Which of these 11 crystals that contain gallium has a minimum direct gap of 3.853 eV, give or take 0.100 eV? One candidate at a time, PBE0@PBE calculations in GPAW answer that. For the structures themselves, a prior relaxation with PBEsol was used. Already known for every crystal is the mean atomic mass, given in the table below.

| candidate | mean atomic mass (u) |
|---|---|
| AlGa2N3 (Immm) | 35 |
| Ga3InO6 (Pc) | 42 |
| AlGaIn2S6 (P-6m2) | 52 |
| Y2GaN3 (P3m1) | 48 |
| GaAl3N4 (P-4m2) | 26 |
| Ga5InAs6 (Cm) | 76 |
| Al3GaS6 (R3) | 34 |
| AlGa5As6 (P3m1) | 69 |
| BaAlGaBr2O3 (P-62c) | 55 |
| GaIn2BN4 (Pm) | 46 |
| AlGa4As5 (I-4) | 68 |

Earlier results for crystals that contain gallium show that those with a higher mean atomic mass mostly have a smaller minimum direct gap, which helps guide the choice. Starting with Ga5InAs6, the result is 1.504 eV. Too low. Moving to a lower mean atomic mass, the next candidate is GaIn2BN4 at 46 u, giving 2.384 eV. The value falls short, so the choice falls on GaAl3N4, which has a lower mean atomic mass of 26 u. It gives 5.244 eV. Drawing a straight line through the last two points, the target sits near a mean atomic mass of 36 u. The closest remaining candidate is AlGa2N3 at 35 u, which gives 3.366 eV. The last two results, joined by a straight line, reach the target at a mean atomic mass of about 33 u. So next is Al3GaS6, with 34 u, giving 3.820 eV. This crystal matches 3.853 eV within tolerance, which ends the search.